This section looks for a density of states near the Fermi level of 0.30 states/eV per atom, within 0.01 states/eV per atom, among 9 crystals of space group P-3m1 that contain gold. We compute the density of states near the Fermi level of each candidate separately, with PBEsol in FLEUR MaX-R8.1. Before these calculations, the structures were relaxed with a different method, PBE. We already know the mean atomic mass of every candidate. The values are listed here.

```
candidate  mean atomic mass (u)
AuSn2Sb                   139.0
AgAuSn2                   135.6
NiAuSb2                   124.8
CuAuSn2                   124.5
NiAuSn2                   123.3
CdAuSn2                   136.7
InAuSn2                   137.3
In2Au3                    164.1
CuAu2                     152.5
```

The choice follows a trend seen in earlier results for crystals of space group P-3m1 that contain gold. Those with a higher mean atomic mass mostly have a lower density of states near the Fermi level. For NiAuSb2, the first candidate, the density of states near the Fermi level is 0.44 states/eV per atom. The result is too high. We turn to a higher mean atomic mass and choose In2Au3 (164.1 u). It yields 0.30 states/eV per atom. This is the crystal that was sought.